Target: a density of states near the Fermi level of 0.864 states/eV per atom for Ti2NbAl3 (P-3m1), within 0.010 states/eV per atom, reached by adjusting the thickness of a film with (10-10) faces. Each run is a PBEsol calculation in CP2K 2026.2. Runs can be performed at the following settings only: 3.9, 7.8, 11.7 and 15.6 Å.

The search begins at 3.9 Å, which gives 1.028 states/eV per atom. An extreme setting was used first and produced a result above the target. Only one side of the range is left to search. 11.7 Å gave 0.826 states/eV per atom. The target lies between the results at 3.9 Å and 11.7 Å. Next, 7.8 Å is run, between the two, giving 0.869 states/eV per atom. This is within the tolerance of the target, and the search ends.